Among 13 films with (110) faces, find one with an ionisation energy of 4.523 eV (tolerance 0.100 eV). Calculations: PBE in Quantum ESPRESSO, one candidate per run. The band gap of every candidate is already known from previous calculations:

```
candidate	crystal structure	film	band gap (eV)
CaV2O6(110)	C2/m	3.5 Å	2.607
Cd5Te3S2(110)	–	12 Å, S at the surface	0.794
KCl(110)	CsCl type	10.8 Å	4.211
Li2Zn3InN3(110)	–	10 Å, In at the surface	0.874
BN(110)	zinc blende	10.3 Å	2.488
Ga5Sb2As3(110)	–	10 Å, Sb at the surface	0.359
CsI(110)	CsCl type	13.2 Å	3.345
LaTaN2F2(110)	Cmc2_1	3.7 Å	2.588
SiGe(110)	zinc blende	9.9 Å, H-capped	1.124
In3As2P(110)	–	13 Å, P at the surface	0.481
YSc2InN4(110)	–	10 Å, In at the surface	0.401
PbSnS2(110)	Pmc2_1	8.9 Å	1.307
CdTe(110)	–	12 Å, Te at the surface	1.225
```

Earlier results for films with (110) faces show that a larger band gap mostly goes with a higher ionisation energy, which guides the choice here. I started with CsI(110). Its ionisation energy comes out as 4.954 eV. Too high. A smaller band gap should help, so CaV2O6(110) (2.607 eV) comes next and yields 7.026 eV. The result of CaV2O6(110) moved away from the target, so the band gap is only part of the picture. Since the value is too high, the next candidate is Ga5Sb2As3(110), whose band gap is smaller (0.359 eV). Result: 4.451 eV. That is the one, so no further candidates need to be checked.